Using PET-OMAD-S in UPET 0.3.1, I compute the elastic constant C33 of one candidate after another among 10 crystals that contain silver until one is at 191 GPa to within 5 GPa.

The formation energy for every candidate is known from previous runs. Here they are:

```
candidate   structure  formation energy (eV/atom)
Ag6BiPS6           R3                     -0.1209
AlCuAg2        P4/mmm                     -0.0652
GaAgTeSe       P4/mmm                     -0.1601
Al3Ag          P4/mmm                     -0.0360
Zn2AlAg2As       P4mm                      0.0883
LiLaAg2        P4/mmm                     -0.1192
Zn3CuAg          P3m1                      0.0072
InAgAu4            R3                     -0.0964
Zn2InAgSe4      I-42m                     -0.5080
GaAgSnS4          I-4                     -0.4531
```

For crystals that contain silver, earlier results suggest that when the formation energy is higher, the elastic constant C33 is mostly higher as well. That guides my next pick.

Candidate 1 is AlCuAg2. Result: 137 GPa. That falls short, so I went to a higher formation energy with Zn3CuAg (0.0072 eV/atom): 189 GPa. That matches 191 GPa within tolerance, so I have my crystal.